# Finding the biaxial strain in the (100) plane that gives Si3Ge (P2/m) the wanted minimum direct gap

To find the biaxial strain in the (100) plane for which the minimum direct gap of Si3Ge (P2/m) equals 0.717 eV within 0.020 eV, we run a series of r2SCAN calculations in GPAW 26.7.0. We can run calculations at -2.4, -1.6, -0.8 and 0 %, and at no other settings.

We start at 0 %, which gives 0.831 eV.

Next came -0.8 %, which gave 0.725 eV. It was chosen because the first run, made at the outermost setting, had produced a value that was too high, leaving only the settings on one side.

With the result inside the tolerance around the target of 0.717 eV, the search is complete.